Screening crystals of three elements for a target mean nearest-neighbour distance

I search 13 crystals of three elements for a mean nearest-neighbour distance of 2.717 Å, within 0.030 Å. Each candidate gets its own AM05 calculation in SIESTA. The table below lists the mean atomic mass of each candidate, which is already known.

```
candidate  structure  mean atomic mass (u)
SrCaO2          R-3m                    40
Ba3Pb2O7      I4/mmm                    78
TaW5Mo2       I4/mmm                   162
CdHgS2           R3m                    94
Cd2TeSe          R3m                   108
BaRu2P2       I4/mmm                    80
MgZn2O3        I-4m2                    34
GaIn3P4        P-43m                    67
CaPd2P2         Fmmm                    63
MgSiAs2         P3m1                    51
NbGaO4         I-4m2                    38
ScAlN2          P3m1                    25
TiCu6Mo         Pmm2                    66
```

For crystals of three elements, earlier results show the mean atomic mass and the mean nearest-neighbour distance mostly rising together. I use this to pick the next candidate. I start with ScAlN2, which gives 1.946 Å. Since the result lies below the target, I pick Cd2TeSe, whose mean atomic mass is higher at 108 u. It gives 2.697 Å. That is within the tolerance, so this is the crystal the search was for.